**A crystal with a chosen surface energy among films that contain manganese**

Aim: find which of 11 films that contain manganese has a surface energy of 0.629 J/m², within 0.080 J/m². The surface energy is calculated with PET-OMat-S in UPET 0.3.1, one candidate at a time.

The candidates and their mean nearest-neighbour distance, as known from earlier calculations, are as follows.

<table>
<tr><th>candidate</th><th>crystal structure</th><th>film</th><th>mean nearest-neighbour distance (Å)</th></tr>
<tr><td>MnCo(110)</td><td>CsCl type</td><td>4.0 Å</td><td>2.415</td></tr>
<tr><td>Mn2InB2(100)</td><td>Cmmm</td><td>8.6 Å</td><td>2.063</td></tr>
<tr><td>MnAl2ReSn2(001)</td><td>P-4m2</td><td>18.3 Å</td><td>2.667</td></tr>
<tr><td>Mn3Si(110)</td><td>Fm-3m</td><td>6.0 Å</td><td>2.430</td></tr>
<tr><td>Mn2Fe3(100)</td><td>C2/m</td><td>11.5 Å</td><td>2.412</td></tr>
<tr><td>MnAlGe(100)</td><td>P4/nmm</td><td>9.6 Å</td><td>2.510</td></tr>
<tr><td>MnFePdSi(110)</td><td>F-43m</td><td>8.2 Å</td><td>2.478</td></tr>
<tr><td>Mn3CdTe4(10-10)</td><td>P-3m1</td><td>11.0 Å</td><td>2.834</td></tr>
<tr><td>MnBi(11-20)</td><td>NiAs type</td><td>4.2 Å</td><td>2.766</td></tr>
<tr><td>MnFeNi(110)</td><td>I4mm</td><td>5.2 Å</td><td>2.461</td></tr>
<tr><td>Mn2SiGe(100)</td><td>P2_1</td><td>13.7 Å</td><td>2.386</td></tr>
</table>

Earlier results for films that contain manganese show a trend. Those with a larger mean nearest-neighbour distance mostly have a lower surface energy. This guides the choice of candidates. Start with Mn2SiGe(100). The run gives 1.445 J/m². Too high. So the next candidate has a larger mean nearest-neighbour distance. This is MnAl2ReSn2(001), at 2.667 Å. Result: 0.734 J/m². A straight line through the last two results puts the target at a mean nearest-neighbour distance of about 2.708 Å. Of the candidates left, MnBi(11-20) comes nearest with 2.766 Å, and it gives 0.584 J/m². The result is within the tolerance. This crystal is the answer. The search took three runs.